At what thickness of a film with (100) faces does the mean nearest-neighbour distance of ZrSO (P4/nmm) reach 2.318 Å, within 0.003 Å? We answer this with calculations using r2SCAN+D3(BJ) in the unnamed code. Only the following settings are available for runs: 3.6, 9, 14.4 and 19.9 Å.

Starting at 9 Å, we find 2.294 Å. Too low, but a single point says nothing about the slope. We therefore run at 14.4 Å, which gives 2.318 Å. We have reached the target of 2.318 Å within the tolerance, which ends the search.